# Searching crystals of space group I-4 for a target minimum direct gap

HSE06 calculations in the unnamed plane-wave code are run on 9 crystals of space group I-4, one at a time, until one shows a minimum direct gap of 3.73 eV within 0.05 eV. Structure relaxation had been done beforehand with PBEsol.

Known values of mean atomic mass for all candidates:

| candidate | mean atomic mass (u) |
|---|---|
| Mg2SiSnN4 | 31.4 |
| SrCaTiPbO6 | 47.9 |
| LiH2N | 5.7 |
| KAuRe2O8 | 61.4 |
| KH2N | 13.8 |
| NaAuRe2O8 | 60.0 |
| NaH2N | 9.8 |
| NaInRe2O8 | 53.2 |
| AgH2N | 31.0 |

The choice follows a trend from earlier results for crystals of space group I-4: where the mean atomic mass is higher, the minimum direct gap is mostly smaller.

The first candidate is LiH2N, with a minimum direct gap of 5.15 eV.

The last result is above the target, so Mg2SiSnN4 follows, whose mean atomic mass of 31.4 u is higher. It yields 3.71 eV.

That matches the target of 3.73 eV, and the search among the crystals stops here.